Goal: among 13 crystals of space group C2, find one with a band gap of 2.1 eV (tolerance 0.1 eV). Each candidate is calculated separately in VASP 6.6.1 at the HSE06 level. Geometries come from an earlier relaxation with r2SCAN.

Already available for all candidates is the mean atomic mass:

```
candidate       mean atomic mass (u)
Al3GaCd2Se8                     71.9
V2Pb3O8                         65.5
Cd4GeSn3As8                     92.4
In2CdSe2S2                      80.6
Si3Ge5Sn2C10                    40.2
Al3GaIn2Sb2As4                  77.0
TiWO5                           44.5
MgZn3Te2Se2                     79.2
Cu4SiSn3P8                      55.4
Ga2In3As5                       85.9
Al2Au2SeS3                      77.9
AuSnAs                         130.2
Ta3NbP4                         95.0
```

Guide for the choice: in earlier results for crystals of space group C2, a higher mean atomic mass mostly comes with a smaller band gap.

Run 1 is Cd4GeSn3As8. Result: 0.3 eV. To bring the value up, V2Pb3O8 is chosen (mean atomic mass 65.5 u, lower). Result: 4.0 eV. A straight line through the last two results puts the target at a mean atomic mass of about 79.3 u. Nearest among those left is MgZn3Te2Se2 (79.2 u), which gives 2.4 eV. The last two results, joined by a straight line, point to a mean atomic mass of about 81.8 u. Taking In2CdSe2S2, at 80.6 u, gives 2.1 eV. This crystal fits the target, and the search ends after four runs.